### A chosen electron affinity sought among films that contain sodium

Among 10 films that contain sodium, one with an electron affinity of 4.584 eV within 0.100 eV is sought. PBE+D3(BJ) calculations in GPAW 26.7.0, one candidate at a time. Geometries come from a relaxation with PBEsol.

Below are the band gaps of all candidates, as calculated earlier.

| candidate | crystal structure | film | band gap (eV) |
|---|---|---|---|
| NaHO(010) | P2_1/m | 6.7 Å | 2.67 |
| NaI(110) | rock salt | 6.8 Å | 2.97 |
| Na4Ag2S3(111) | – | 11 Å, Ag at the surface | 0.76 |
| NaBiS2(11-20) | R-3m | 8.0 Å | 1.83 |
| Na2CdSnS4(001) | I-42m | 6.6 Å | 0.69 |
| NaSbTe2(11-20) | R-3m | 10.9 Å | 0.55 |
| Na4Li2S3(111) | – | 11 Å, Li at the surface | 2.79 |
| K2Na4S3(111) | – | 11 Å, K at the surface | 1.41 |
| NaPF6(001) | Fm-3m | 7.8 Å | 7.18 |
| Na2S(111) | – | 11 Å, Na at the surface | 2.45 |

Among films that contain sodium, those with a larger band gap have mostly had a smaller electron affinity in earlier results, which guides the search. For Na2CdSnS4(001), the first candidate, electron affinity is 5.755 eV. Above the target, so a larger band gap is tried next. Na2S(111), at 2.45 eV, gives 1.591 eV. The last two results, joined linearly, point to a band gap of about 1.18 eV. Of those left, K2Na4S3(111) is closest (1.41 eV). Result 0.922 eV. For K2Na4S3(111) the value went the wrong way, so band gap is not the only factor. Continuing. Since the result falls short, the next pick has a smaller band gap: Na4Ag2S3(111) at 0.76 eV, yielding 4.559 eV. This crystal is the one looked for, and the search ends here.